The aim here is to find the biaxial strain in the (0001) plane at which AlAg (WC type) has a volume per atom of 16.65 Å³, within 0.03 Å³, using PBEsol calculations in GPAW. Calculations can be carried out only at 0, +0.8, +1.6 and +2.4 %, so any answer is restricted to these settings.

A first calculation at 0 % returns 16.22 Å³.
At this point the result is too low. It is known that stretching a crystal usually gives it more volume, so the search moves to +0.8 %, obtaining 16.39 Å³.
The step was not large enough. Going on to +2.4 % gives 16.71 Å³.
The target lies between the results at +0.8 % and +2.4 %, so the next run is at +1.6 %, between the two. It gives 16.55 Å³.
As the neighbouring settings +1.6 % and +2.4 % bracket 16.65 Å³ but both miss the tolerance, the search closes without a result. The nearest value is 16.71 Å³, obtained at +2.4 %, and a straight line between the two results meets the target at approximately +2.10 %.

For reference, the runs are tabulated below in the sequence in which they were made.

\begin{tabular}{lr}
\hline
strain (\%) & volume per atom (Å³) \\
\hline
0 & 16.22 \\
0.8 & 16.39 \\
2.4 & 16.71 \\
1.6 & 16.55 \\
\hline
\end{tabular}